**HfAl2 (P6_3/mmc): finding the biaxial strain in the (0001) plane that gives the wanted in-plane stress**

This report tracks a search: we vary the biaxial strain in the (0001) plane for HfAl2 (P6_3/mmc) until its in-plane stress reaches −2.4 GPa within 0.4 GPa, calculating with PBE in GPAW. At present the workflow accepts just the settings -1.6, -0.8, +0.8 and +1.6 %.

The first run, at +0.8 %, gives 2.1 GPa. The current value is too high, and more stretching needs more tensile stress. The next run therefore uses −1.6 % and returns −4.7 GPa. A straight line through the last two runs reaches the target at about −0.79 %. The nearest available setting is −0.8 %, and it gives −2.3 GPa. This falls within the tolerance, which completes the search in three runs.

The table below lists all runs described above, in the order in which we made them.

```
strain (%)  in-plane stress (GPa)
0.8                           2.1
−1.6                         −4.7
−0.8                         −2.3
```